Question: which of 11 crystals that contain gallium has a volume per atom of 31.92 Å³, within 0.30 Å³? The volume per atom is calculated one candidate at a time with r2SCAN+D3(BJ) in the unnamed code. Already available for all candidates is the mean atomic mass:

```json
[
  {"candidate": "YSc2GaN4", "structure": "I4/mmm", "mean atomic mass (u)": 38},
  {"candidate": "AlGa4InP6", "structure": "R3", "mean atomic mass (u)": 51},
  {"candidate": "GaCuSe2", "structure": "I-42d", "mean atomic mass (u)": 73},
  {"candidate": "Ga4Se3S", "structure": "Pm", "mean atomic mass (u)": 68},
  {"candidate": "Ga2Te5", "structure": "C2/m", "mean atomic mass (u)": 111},
  {"candidate": "Al2GaAs2P", "structure": "Cm", "mean atomic mass (u)": 51},
  {"candidate": "Ga3In3TeSe5", "structure": "Cm", "mean atomic mass (u)": 90},
  {"candidate": "AgGaS2", "structure": "I-42d", "mean atomic mass (u)": 60},
  {"candidate": "Ga3InSe4", "structure": "P2_1/m", "mean atomic mass (u)": 80},
  {"candidate": "GaInSe2", "structure": "Cm", "mean atomic mass (u)": 86},
  {"candidate": "Al3GaGeSb2Te", "structure": "Cm", "mean atomic mass (u)": 74}
]
```

In earlier results for crystals that contain gallium, mean atomic mass and volume per atom mostly rise together: a higher mean atomic mass goes with a larger volume per atom. The next candidate is chosen on that basis.

Ga3InSe4 is calculated first and gives 25.79 Å³. Too low, so a crystal with a higher mean atomic mass is next: Ga2Te5 (mean atomic mass 111 u). It gives 32.06 Å³. The result is close enough to 31.92 Å³, and the search ends with this crystal.